## Looking through crystals of three elements for the right mean nearest-neighbour distance

Which of these 14 crystals of three elements has a mean nearest-neighbour distance of 2.5317 Å, within 0.0300 Å? We calculate the mean nearest-neighbour distance one candidate at a time with LDA in VASP.

The mean atomic mass is already known for every candidate and is listed below.

| candidate | structure | mean atomic mass (u) |
|---|---|---|
| TaWN | P3m1 | 126.27 |
| Mg2CdAg | Heusler | 67.22 |
| Ga4SbP3 | Amm2 | 61.70 |
| CdSnS3 | R-3 | 65.46 |
| Cr2AlC | P6_3/mmc | 35.75 |
| HfWO5 | Cc | 63.19 |
| Al2CdTe4 | I-4 | 96.68 |
| K2Sn2Se5 | C2/c | 78.94 |
| LiCu2Sn | P6_3/mmc | 63.19 |
| AlB2As3 | P3m1 | 45.56 |
| ScInO3 | P6_3/mmc | 41.55 |
| Ta3SiGe2 | P-3m1 | 119.37 |
| VIrO4 | Cmmm | 51.19 |
| Ti3Si5C8 | P-4 | 23.76 |

For crystals of three elements, past results suggest that a larger mean nearest-neighbour distance usually comes with a higher mean atomic mass. We pick candidates with that in mind.

We began with ScInO3, whose mean nearest-neighbour distance comes out at 2.0635 Å.

Too low. Going to a higher mean atomic mass, we tried K2Sn2Se5 (78.94 u) and got 2.6988 Å.

A straight line through the last two results puts the target at a mean atomic mass of about 69.11 u. Of the candidates left, Mg2CdAg comes closest, with 67.22 u, and it gives 2.8676 Å.

The rule of thumb did not hold for Mg2CdAg, whose result is further from the target. Other factors besides the mean atomic mass play a part, so we keep going. To bring the value down to the target, we chose a crystal with a lower mean atomic mass, namely AlB2As3 at 45.56 u. The result is 2.1412 Å.

Drawing a straight line through the two latest results, the target should sit at a mean atomic mass of roughly 57.20 u. Among those left, Ga4SbP3 is nearest at 61.70 u. Its result is 2.3712 Å.

From the last two points, a straight line suggests a mean atomic mass of about 72.96 u. We picked CdSnS3, the closest remaining candidate at 65.46 u, and got 2.5248 Å.

With that, we have found the crystal we wanted, and no further candidates need checking.